The question addressed was at what biaxial strain in the (001) plane the density of W4Se3S5 (Pm) would be 8.42 g/cm³, with a tolerance of 0.01 g/cm³. It was answered by a series of PBE+D3(BJ) calculations in VASP. No settings other than -1, -0.5, 0, +0.5 and +1 % could be used for the runs.

The initial setting was -0.5 %, for which 8.63 g/cm³ was obtained.

The current value was too high, and because stretching a crystal usually lowers its density, the search turned to the side this implied. At 0 % the result was 8.56 g/cm³.

A linear estimate from the last two runs placed the target near +1.00 %. The run was made at the closest available setting, +1 %, and gave 8.42 g/cm³.

As this was within the tolerance, the search stopped at that point.